# Selection of a crystal by ionisation energy from films with (11-20) faces

Among 9 films with (11-20) faces, a crystal with an ionisation energy of 5.423 eV, within 0.070 eV, was sought by calculating the ionisation energy of one candidate after another with PBE in GPAW 26.7.0. All calculations start from geometries that had been relaxed with PBEsol.

The table below lists the candidates together with their band gap, taken from earlier calculations.

```
candidate,crystal structure,film,band gap (eV)
Cd3TeSe2(11-20),P3m1,6.6 Å,1.54
RbBa2PCl2(11-20),P-6m2,8.9 Å,0.88
Mg4TeSeS2(11-20),P3m1,10.5 Å,2.29
Na3YCl6(11-20),R-3,7.0 Å,4.59
MgTiIn2N4(11-20),P-6m2,5.3 Å,0.23
Al2PN(11-20),P3m1,8.6 Å,1.12
Si3SnC4(11-20),P3m1,8.0 Å,0.48
RbTiPBr2(11-20),P-6m2,8.4 Å,0.15
CaPbS2(11-20),R-3m,6.1 Å,0.32
```

Among films with (11-20) faces, a larger band gap has in earlier results mostly gone with a higher ionisation energy, which served as a guide in choosing the next candidate. Starting with RbBa2PCl2(11-20), the calculation gives an ionisation energy of 2.720 eV. The result lies below the target, and the search moves to a larger band gap. For Na3YCl6(11-20) (4.59 eV) the calculation yields 7.072 eV. This is too high, so a crystal with a smaller band gap is taken next: Cd3TeSe2(11-20), with a band gap of 1.54 eV. It gives 5.454 eV. Its result meets the target of 5.423 eV within the tolerance, which identifies it as the crystal sought.